Tuning the band gap of MgI2 (CdI2 type) by share of I replaced by Cl

The task in this entry is to find the share of I replaced by Cl at which the band gap of MgI2 (CdI2 type) comes to 4.3 eV, with a tolerance of 0.1 eV. I use r2SCAN+D3(BJ) in VASP 6.6.1. I can only run calculations at the following settings: 0, 16.7, 83.3 and 100 %.

I start at 83.3 % and obtain 5.5 eV. This lies too high, but from one point I cannot tell which way the setting should move. A second run at 16.7 % gives 4.3 eV. This result lies close enough to 4.3 eV, and the search ends after two runs.